# A wanted density of states near the Fermi level among films that contain nitrogen

The search is among 13 films that contain nitrogen. The target is a density of states near the Fermi level of 0.31 states/eV per atom, within 0.02 states/eV per atom. Calculations are made singly, with PBE in VASP.

Earlier calculations give the following values of mean nearest-neighbour distance for the candidates.

| candidate | crystal structure | film | mean nearest-neighbour distance (Å) |
|---|---|---|---|
| VWCN(11-20) | R3m | 7.6 Å | 1.951 |
| Zr4C3N(11-20) | R-3m | 8.3 Å | 2.234 |
| TaNb3V2N6(10-10) | P-62m | 4.3 Å | 2.037 |
| WMo2N3(11-20) | – | 9 Å, W at the surface | 2.122 |
| Zr2HfCN2(001) | Immm | 19.6 Å | 2.253 |
| TaWN2(010) | Pmc2_1 | 17.5 Å | 2.182 |
| Ti2N(100) | rutile | 5.0 Å | 2.022 |
| ZrHfCN(11-20) | P3m1 | 6.4 Å | 2.146 |
| TaRuN(100) | P4/nmm | 7.6 Å | 2.126 |
| Ti2CN(10-10) | P-3m1 | 7.8 Å | 2.084 |
| Hf2CN(110) | P4/mmm | 6.9 Å | 2.243 |
| Y3Sc5In2N10(100) | – | 8 Å, In at the surface | 2.182 |
| HfTiN(010) | Cmmm | 11.3 Å | 2.135 |

Among films that contain nitrogen, a larger mean nearest-neighbour distance has mostly been found together with a lower density of states near the Fermi level. The choice of candidates is guided by this.

A first calculation is made for Ti2N(100). It gives 1.53 states/eV per atom. The result is too high. A larger mean nearest-neighbour distance is therefore sought. Zr2HfCN2(001) is chosen (2.253 Å), and it gives 0.31 states/eV per atom. The crystal sought has therefore been found.